### Pressure required for a given lattice parameter a of Sn3SeS5 (P3m1)

Target: a lattice parameter a of 3.660 Å for Sn3SeS5 (P3m1), within 0.001 Å. Variable: pressure. Method: LDA in CP2K. For this search, runs are limited to 0, 0.5, 1 and 1.5 GPa.

Run 1 is made at 0 GPa. Result: 3.665 Å.

1 GPa is chosen next because the value so far is too high and pressure usually shortens the lattice parameters. It gives 3.656 Å.

A straight line through the last two runs reaches the target at about 0.56 GPa. The nearest available setting is 0.5 GPa, which gives 3.660 Å.

This is within the tolerance of the target, and the search stops after three runs.